**Setting the density of BaSrHf2O6 (P4/mmm) by adjusting the biaxial strain in the (110) plane**

This search targets a density of 7.948 g/cm³ (within 0.020 g/cm³) for BaSrHf2O6 (P4/mmm) by varying the biaxial strain in the (110) plane. All runs use PBEsol in VASP. Only the settings -1.6, -0.8, 0, +0.8 and +1.6 % could be computed, so the answer has to be chosen from among them.

At -0.8 %, the first calculation yields 8.105 g/cm³. At this point my result was too high. It is known that stretching a crystal usually lowers its density, so the next setting I chose was 0 %, and it yielded 8.020 g/cm³. A linear estimate from the last two points gives about +0.68 %. I therefore run at +0.8 %, the nearest available setting, and get 7.935 g/cm³. The result agrees with 7.948 g/cm³ within the tolerance, which concluded the search. In total I made three runs.

The following table collects these runs in the order I made them.

| strain (%) | density (g/cm³) |
|---|---|
| -0.8 | 8.105 |
| 0 | 8.020 |
| 0.8 | 7.935 |